We look for the thickness of a film with (100) faces at which the mean nearest-neighbour distance of Cu2Sb (P4/nmm) reaches 2.571 Å, within 0.002 Å, using PBE in GPAW. Any run has to use one of 4, 6.1, 8.1 and 10.1 Å.

A first run at 4 Å returns 2.527 Å.

Since the opening run used a limiting setting and its value was too low, only one side is left to try. Running 8.1 Å next gives 2.563 Å.

Still short of the target, though in the right direction, we continue to 10.1 Å and get 2.571 Å.

The target of 2.571 Å is thus met within the tolerance after three runs.